At which biaxial strain in the (001) plane does the volume per atom of MgZn3O4 (Pmm2) come to 11.59 Å³, within 0.01 Å³? Calculations with rigid-ion Morse in LAMMPS 22 Jul 2025 answer the question. Runs exist only at the following settings: -3, -2, -1 and 0 %.

Starting at 0 %, the calculation gives 11.77 Å³. The current value is too high, and stretching a crystal usually gives it more volume. The search therefore continues with -1 %, where it finds 11.72 Å³. A straight line through the last two runs reaches the target at about -3.6 %. The nearest available setting is -3 %, which gives 11.59 Å³. This lies within the tolerance, so the search stops.